# Finding the biaxial strain in the (0001) plane that gives Si4Ge7Sn (P3m1) a desired density

The question addressed here is at which biaxial strain in the (0001) plane the density of Si4Ge7Sn (P3m1) reaches 4.45 g/cm³, within 0.01 g/cm³, and it is answered by LDA calculations in CP2K. Calculations are available only at 0, +1, +2 and +3 %, so the answer can be given only in terms of these settings.

The first setting tried is 0 %, which gives 4.68 g/cm³. The value obtained so far is too high, and since stretching a crystal usually lowers its density, the next run was placed at +2 %, which gave 4.53 g/cm³. A linear estimate from the two latest runs gives about +3.1 % for the target, and the nearest available setting, +3 %, produces 4.45 g/cm³. The result is thus within the tolerance, which concludes the search after three runs.